### Which of the elemental crystals has the wanted bulk modulus

Which of 14 elemental crystals has a bulk modulus of 181 GPa, within 10 GPa? We calculate the bulk modulus for one candidate at a time, using optB88-vdW in SIESTA.

We start from values found in earlier calculations. The following table gives the volume per atom for each candidate.

```
candidate    volume per atom (Å³)
Nb (bcc)                    18.06
Ru (fcc)                    13.96
Al (fcc)                    16.88
Pm (fcc)                    33.09
Te (P3_121)                 34.29
Cu (hcp)                    11.82
Pt (fcc)                    15.78
Na (bcc)                    35.64
La (fcc)                    35.87
S (Pm-3m)                   17.94
Hf (fcc)                    21.95
Ir (fcc)                    14.67
Ni (fcc)                    10.75
Li (fcc)                    19.73
```

In earlier results for elemental crystals, crystals with a larger volume per atom mostly show a lower bulk modulus. The choice of candidate follows this trend.

Our first calculation is for La. The bulk modulus is 29 GPa. That is too low, so next we pick a crystal with a smaller volume per atom: Hf, at 21.95 Å³. It gives 112 GPa. The result falls short of the target. So we look for a smaller volume per atom and take Pt, with 15.78 Å³. Its result is 241 GPa. A straight line through the last two results puts the target at a volume per atom of about 18.65 Å³. Of the crystals left, Nb comes nearest, with 18.06 Å³. It gives 177 GPa. This is within the tolerance of the target, so this crystal is the one we were looking for.